# Strain along [1-100] under uniaxial stress required for a target band gap in Ga2O3 (R-3c)

Sought: the strain along [1-100] under uniaxial stress that gives Ga2O3 (R-3c) a band gap of 2.712 eV ± 0.006 eV. Method: PBEsol. Program: VASP 6.6.1. Calculations are available only at -1.5, -0.75, 0, +0.75 and +1.5 %.

The first run, at 0 %, gives 2.669 eV.

The value falls short of the target. One run does not show which way to go, so the next is at −0.75 %, giving 2.693 eV.

The straight line through the previous two results meets the target at roughly −1.34 %, so the next run is at −1.5 %, the closest setting available. It gives 2.710 eV.

This satisfies the tolerance for the target value 2.712 eV, and the search ends after three runs.